### Finding a crystal with a chosen density of states near the Fermi level among crystals that contain gold

Among 11 crystals that contain gold, we search for one with a density of states near the Fermi level of 0.351 states/eV per atom within 0.010 states/eV per atom, calculating each candidate separately with rSCAN in GPAW. All structures used here had first been relaxed with PBEsol. The following table gives the known mean atomic mass of each candidate.

```
candidate            mean atomic mass (u)
CuAgAuSn (F-43m)                   121.77
Al2Cu2Au3Pd2 (P3m1)                109.42
MnAu2 (I4/mmm)                     149.63
ScAu2 (I4/mmm)                     146.30
CaHfAu2Sn4 (P4/mmm)                135.92
Li3Au (Fm-3m)                       54.45
AgAu (Pmmn)                        152.42
ZrAu2 (I4/mmm)                     161.72
Li2AuBi (F-43m)                    104.96
Ag3Au (Cu3Au type)                 130.15
InAuSb2 (P3m1)                     138.83
```

For crystals that contain gold, earlier results show that a higher mean atomic mass mostly goes with a higher density of states near the Fermi level, and the choice of candidates followed this trend.

We start with CuAgAuSn, which gives a density of states near the Fermi level of 0.221 states/eV per atom.

The value lies below the target. The next candidate, AgAu, has a higher mean atomic mass of 152.42 u and gives 0.275 states/eV per atom.

Since the value is too low, the next candidate is ZrAu2, with a higher mean atomic mass of 161.72 u. Its result is 0.530 states/eV per atom.

The target was 0.351 states/eV per atom. Judging by the results and the guiding rule, this requires a mean atomic mass from 152.42 u to 161.72 u. No candidate left to try has a value in this window, so the search stops. The nearest value found was 0.275 states/eV per atom, for AgAu.